This section shows how the pressure needed for a density of 6.229 g/cm³ in CdCu2SnTe4 (I-42m) can be found by calculation. We accept a deviation of 0.008 g/cm³ and use PBEsol in VASP. It should be kept in mind that runs are possible at 0, 0.5, 1 and 1.5 GPa and at no other settings.

A first calculation is made at 0 GPa. The result is 6.112 g/cm³. The current value is too low. From physics we expect the following: pressure raises the density. Following this, we continue with 0.5 GPa and obtain 6.170 g/cm³. A straight line through the last two results reaches the target at about 1.01 GPa. The nearest available setting is 1 GPa, which gives 6.227 g/cm³. The value agrees with the target of 6.229 g/cm³ within the tolerance, which concludes the search after three runs.

The following table summarizes the runs discussed so far, arranged in the sequence in which they were performed.

| pressure (GPa) | density (g/cm³) |
|---|---|
| 0 | 6.112 |
| 0.5 | 6.170 |
| 1 | 6.227 |